### Finding the share of Si replaced by Ge that gives Ca3SiO (Imma) a chosen lattice parameter a

Here the share of Si replaced by Ge serves as the setting to be tuned. The goal is a lattice parameter a of 6.619 Å for Ca3SiO (Imma), within 0.002 Å, as calculated with SevenNet-0+D3(BJ) in SevenNet. Runs could be carried out at 0, 25, 50, 75 and 100 % and at no other setting.

The search begins at 25 %, which gives 6.596 Å. This value is too low. A single run does not show which way to go, so a second run is made at 0 %. It gives 6.586 Å.

Following a straight line through the two latest results, the target should lie near 83 %. The run is made at 75 % and yields 6.612 Å. The last two runs suggest, by a linear estimate, a setting of about 95 %. The closest available one is 100 %. It gives 6.619 Å. With this result, the target of 6.619 Å is met within the tolerance. The search is complete.